Search over shear strain between [11-20] and [1-100] for a target mean nearest-neighbour distance of V2WSe4S2 (P3m1)

Calculations with r2SCAN+D3(BJ) in VASP were used to find at which shear strain between [11-20] and [1-100] the mean nearest-neighbour distance of V2WSe4S2 (P3m1) came to 2.4503 Å, within 0.0009 Å. The settings open to the runs were limited to 0, +1.5, +3 and +4.5 %.

The first calculation was done at 0 % and gave 2.4560 Å.
Because the first run had already used an extreme setting and its value was too high, the search could only move in one direction. The next run used +3 %, which gave 2.4445 Å.
A linear estimate from the last two runs put the target at about +1.5 %, so the next run was at +1.5 %, the closest setting available. It gave 2.4502 Å.
The result matched the target of 2.4503 Å within the tolerance, and no further runs were made.